Which biaxial strain in the (001) plane yields the wanted minimum direct gap for ZrHfO4 (P-4m2)

Task: find the biaxial strain in the (001) plane at which the minimum direct gap of ZrHfO4 (P-4m2) reaches 4.890 eV, within 0.008 eV. Calculations with r2SCAN in Quantum ESPRESSO answer this. Before these calculations, all structures had been relaxed with PBE. Runs are possible only at -2.25, -1.5, -0.75 and 0 %.

Starting at −2.25 % yields 4.947 eV.

Already at an end of the range, the first run gave a value that is too high. That leaves settings on one side only. Next is −1.5 %, which gives 4.894 eV.

This lies within the tolerance. Done in two runs.